I am searching for the share of Pt replaced by Co that brings the lattice parameter a of FeNiPt2 (Pmm2) to 2.5596 Å, within 0.0100 Å. Each run is a PBEsol calculation in VASP 6.6.1. My runs have to be done at one of 0, 25, 50, 75 and 100 %.

At 100 % the result is 2.4598 Å. My starting point was already at the end of the range, and the result there was too low. That leaves only one direction to go, so the next run was 50 %, which gave 2.5633 Å. Close enough to 2.5596 Å. Search done. Interpolated between the runs, the setting for exactly 2.5596 Å is about 51.8 %.